The question addressed was at which share of Se replaced by S the formation energy of GeSnSe4 (P2/m) attains -0.43 eV/atom, within 0.01 eV/atom. It was answered by optB88-vdW calculations performed with VASP. No runs can be carried out except at 0, 25, 50, 75 and 100 %.

A first calculation was made at 75 %, yielding -0.38 eV/atom. With the value above the target and only one run available, a second point was required. At 25 %, -0.27 eV/atom was obtained. According to a straight line through the last two runs, the target lies at about 98 %. The closest setting available, 100 %, gave -0.43 eV/atom. The tolerance is met, and the search is concluded with three runs in total.

The runs are summarized below in chronological order.

| share replaced (%) | formation energy (eV/atom) |
|---|---|
| 75 | -0.38 |
| 25 | -0.27 |
| 100 | -0.43 |